The minimum direct gap of crystals that contain sulfur compared with a target value

The task is to find, among 17 crystals that contain sulfur, one with a minimum direct gap of 1.63 eV, to within 0.08 eV. Each candidate is calculated separately with AM05 in Quantum ESPRESSO. All structures were first relaxed with PBEsol. Only then were the listed properties calculated, with a different method.

Each candidate's mean atomic mass is known from the start and appears in the following table.

<table>
<tr><th>candidate</th><th>mean atomic mass (u)</th></tr>
<tr><td>TiS2 (I-42d)</td><td>37.33</td></tr>
<tr><td>LaNbS4 (C2/c)</td><td>60.01</td></tr>
<tr><td>Cd2Pb3SeS4 (R3m)</td><td>105.36</td></tr>
<tr><td>ZnCdSeS (P3m1)</td><td>72.21</td></tr>
<tr><td>CdZnS2 (R3m)</td><td>60.48</td></tr>
<tr><td>Mg3ZnS4 (R-3m)</td><td>33.32</td></tr>
<tr><td>Pb5Se4S (R3m)</td><td>138.39</td></tr>
<tr><td>MgZnSeS (P3m1)</td><td>50.18</td></tr>
<tr><td>NaNbS2 (P6_3/mmc)</td><td>45.00</td></tr>
<tr><td>MgZn2S3 (I-4m2)</td><td>41.87</td></tr>
<tr><td>ScTlS2 (P6_3/mmc)</td><td>78.36</td></tr>
<tr><td>Ba5In4Te4S7 (Imm2)</td><td>94.04</td></tr>
<tr><td>Mg2CdS3 (I-4m2)</td><td>42.87</td></tr>
<tr><td>CaSO4 (Cmcm)</td><td>22.69</td></tr>
<tr><td>MgZn3Se2S2 (R3m)</td><td>55.31</td></tr>
<tr><td>Mg6TeSe4S (P3m1)</td><td>51.78</td></tr>
<tr><td>Zn4TeS3 (P3m1)</td><td>60.66</td></tr>
</table>

To choose among the candidates, we use what earlier results for crystals that contain sulfur show: a higher mean atomic mass mostly comes with a smaller minimum direct gap.

For MgZnSeS, the first candidate, the calculated minimum direct gap is 1.85 eV. That is too high, so the next candidate has a higher mean atomic mass: MgZn3Se2S2, with 55.31 u. It gives 1.58 eV. This crystal meets the target of 1.63 eV, and the search stops after two runs.